Which of 16 crystals that contain gallium has a minimum direct gap of 1.738 eV, within 0.200 eV? The minimum direct gap was calculated for one candidate at a time with HSE06 in VASP. The volume per atom of each candidate is known from earlier calculations and is listed in the table below.

```
candidate,volume per atom (Å³)
GaInAg2S4 (I-42m),23.142
NaGaS2 (I-42d),23.067
Al2GaAs3 (Imm2),22.868
LiMg2GaS4 (I-42m),21.416
LaGaO3 (cubic perovskite),11.622
GaCd2AuS4 (I-42m),23.362
MgGaInTe4 (I-4),34.010
GaInCu2S4 (I-42m),20.294
GaInCdTe4 (I-4),34.271
GaCuS2 (R-3m),19.353
GaCuTe2 (I-42d),27.629
Ga2B3N5 (Cm),7.768
GaInCuAgSe4 (I-4),24.990
Ga2CuAgSe4 (I-4),23.557
LiGaHg2Te4 (I-4),32.321
GaAs (zinc blende),22.856
```

Earlier results for crystals that contain gallium show that those with a larger volume per atom mostly have a smaller minimum direct gap. This tendency guides the choice of the next candidate.

For NaGaS2, the first candidate, the calculated minimum direct gap is 3.843 eV. The next candidate is MgGaInTe4, selected for its larger volume per atom of 34.010 Å³, since the previous value was too high. Its result is 2.115 eV. To lower the result, a candidate with a larger volume per atom is needed. GaInCdTe4, at 34.271 Å³, gives 1.777 eV. This is the crystal that was looked for, and the search concludes after three runs.